# Choosing the biaxial strain in its plane for a wanted mean nearest-neighbour distance of Sb4Te3Se3 (single layer)

Which biaxial strain in its plane brings the mean nearest-neighbour distance of Sb4Te3Se3 (single layer) to 2.8680 Å, within 0.0030 Å? PET-MAD-S 1.6 calculations in UPET 0.3.1 give the answer. Settings are limited to -3, -1.5, 0, +1.5 and +3 %.

First run at 0 %: 2.8801 Å. Because stretching a crystal usually moves its atoms apart, a value that is too high points to -1.5 % as the next setting. It gives 2.8664 Å. The target, 2.8680 Å, is reached within tolerance, so the search ends here after two runs. An interpolation between runs gives about -1.32 % for exactly 2.8680 Å.